Which of 11 crystals that contain hafnium has a formation energy of -0.277 eV/atom, within 0.060 eV/atom? I calculated the formation energy with PET-OMat-S in UPET 0.3.1, one candidate at a time.

For each candidate, the mean nearest-neighbour distance is already known from earlier calculations. I collect these values in the following table.

| candidate | structure | mean nearest-neighbour distance (Å) |
|---|---|---|
| ZrHf2TiN4 | I4/mmm | 2.226 |
| HfSnS4 | R-3m | 2.640 |
| HfNbN2 | P-6 | 2.145 |
| ZrHf2TiSi4 | Pmm2 | 2.675 |
| ZrHfTiCN2 | Amm2 | 2.223 |
| Zr3Hf2CN4 | I4mm | 2.267 |
| Hf2NiPtSi4 | Pm | 2.517 |
| Zr5HfN6 | P-6m2 | 2.292 |
| HfTi3CN3 | Amm2 | 2.155 |
| ZrHfFe4 | F-43m | 2.611 |
| Hf7V | P-6m2 | 3.011 |

Among crystals that contain hafnium, earlier results show that those with a larger mean nearest-neighbour distance mostly have a higher formation energy. I used this to guide the choice.

1. The first candidate is Hf2NiPtSi4, and its formation energy comes out as -0.573 eV/atom.
2. Too low, so I looked for a larger mean nearest-neighbour distance and took ZrHfFe4 (2.611 Å). The result is -0.303 eV/atom.

I therefore take this crystal as the answer to the search, after two runs in total.